We search 10 films that contain niobium for a work function of 4.046 eV. The tolerance is 0.020 eV. Candidates are calculated one after the other with PBE in GPAW. Earlier calculations provide the following values of mean nearest-neighbour distance.

| candidate | crystal structure | film | mean nearest-neighbour distance (Å) |
|---|---|---|---|
| Nb3W(110) | Fm-3m | 6.9 Å | 2.780 |
| TaNbP2(11-20) | P-6m2 | 6.6 Å | 2.483 |
| NaNbS2(10-10) | P6_3/mmc | 14.8 Å | 2.555 |
| TaNb5P6(010) | Imm2 | 5.0 Å | 2.458 |
| Ti2NbN3(010) | Immm | 4.3 Å | 2.107 |
| NbVAs4(010) | Cm | 5.0 Å | 2.519 |
| ZrNbSiB(11-20) | R3m | 6.8 Å | 2.312 |
| TaNbGa6(010) | C2/m | 5.7 Å | 2.675 |
| TaNbN2(11-20) | P-6m2 | 4.5 Å | 2.036 |
| NbSi2(0001) | – | 13 Å, Nb at the surface | 2.584 |

Among films that contain niobium, those with a larger mean nearest-neighbour distance mostly have a larger work function, according to earlier results. The search uses this trend.

1. A first calculation, for TaNbP2(11-20), gives 4.143 eV.
2. Too high, so a crystal with a smaller mean nearest-neighbour distance is tried: TaNb5P6(010), at 2.458 Å, which gives 4.533 eV.
3. The value for TaNb5P6(010) moved away from the target. Thus mean nearest-neighbour distance is not the only factor. We go on. Since the value is too high, we try ZrNbSiB(11-20). Its mean nearest-neighbour distance of 2.312 Å is smaller. The result is 4.027 eV.

The tolerance is met. The search is complete after three runs.